# Matching a target density within crystals that contain iridium

From 13 crystals that contain iridium, find one with a density of 13.60 g/cm³, to within 0.30 g/cm³. Candidates are calculated singly with PET-OMat-S in UPET.

Already available for every candidate is its mean atomic mass:

| candidate | structure | mean atomic mass (u) |
|---|---|---|
| Ir4SiGe | P-6m2 | 145 |
| PdIrSi | P-62m | 109 |
| Co2Pd2IrSi5 | P4mm | 66 |
| NiIrSiGe | Pmn2_1 | 88 |
| TiIrGe2 | Pmn2_1 | 96 |
| NiIrGe2 | Pmc2_1 | 99 |
| Co7Ir3 | P3m1 | 99 |
| Lu2NiIr | Heusler | 150 |
| AlIr | P2_13 | 110 |
| TiIr2WO8 | Cmm2 | 62 |
| ScIr2 | cubic Laves | 143 |
| La2CeIr9 | R3m | 179 |
| Ti3IrSi4 | Pm | 56 |

For crystals that contain iridium, earlier results suggest that a higher mean atomic mass mostly comes with a higher density. The candidates are picked with this in mind.

First comes La2CeIr9. Its density is 16.03 g/cm³.

Too high. Next is Lu2NiIr, chosen for its lower mean atomic mass of 150 u, and it gives 13.56 g/cm³.

Since this result meets the target within the tolerance, this crystal is the answer.